Using PET-OMat-S in UPET, I searched for the biaxial strain in the (0001) plane that brings the density of Si5GeC2 (R3m) to 3.165 g/cm³, within 0.006 g/cm³. The available settings are -1, 0, +1 and +2 %. No runs are possible between or beyond these values.

At 0 %, the first run gave 3.253 g/cm³. At this point the result was too high. It is known that stretching a crystal usually lowers its density, and that told me which side to search on. The next setting was +1 %, with a result of 3.210 g/cm³. Drawing a straight line through the last two results, I expected the target near +2.0 %. The closest setting I could use was +2 %, which gave 3.164 g/cm³. Since this lies within the tolerance, no further runs were needed. The search took three runs in total.

For reference, here are all of these runs in the order they were carried out.

```
strain (%)  density (g/cm³)
0                     3.253
1                     3.210
2                     3.164
```